Tuning the density of BaZrTe6 (Amm2) by biaxial strain in the (001) plane

This section locates, by PBE+D3(BJ) calculations in GPAW, the biaxial strain in the (001) plane for which the density of BaZrTe6 (Amm2) equals 6.69 g/cm³ within 0.01 g/cm³. Calculations are available only at -0.75, 0, +0.75 and +1.5 %.

The first run, at 0 %, gives 6.83 g/cm³. It is known that stretching a crystal usually lowers its density. As the result was too high, the search moved to +1.5 % and obtained 6.69 g/cm³. With this, the search for 6.69 g/cm³ is complete after two runs.